We look for the biaxial strain in the (111) plane that gives Ge (diamond) a density of 4.762 g/cm³, within 0.010 g/cm³. Each run is an LAK calculation in VASP 6.6.1. The available settings are 0, +1, +2 and +3 %. No other values can be used.

The first run is at 0 %. It gives 5.034 g/cm³. The value so far is too high. Since stretching a crystal usually lowers its density, we move to +2 %. It gives 4.854 g/cm³. A straight line through the last two runs reaches the target at about +3.0 %. The nearest available setting is +3 %. It gives 4.767 g/cm³. The result is within the tolerance. The search is done.